The maximum atomic spin moment of Fe (bcc) is to be brought to 2.226 μB, within 0.004 μB, by choice of the biaxial strain in the (001) plane. Runs at several settings are calculated with PBEsol in FLEUR. Prior to these calculations, the structures were relaxed with PBE. Runs can be performed at the following settings only: -3, -1.5, 0, +1.5 and +3 %.

The first run is made at 0 %, and 2.205 μB is obtained. The value is too low. Since the direction is not yet known, +1.5 % is tried next, and 2.226 μB is obtained. The result lies close enough to the target, and no further runs are needed. In total, two runs were made.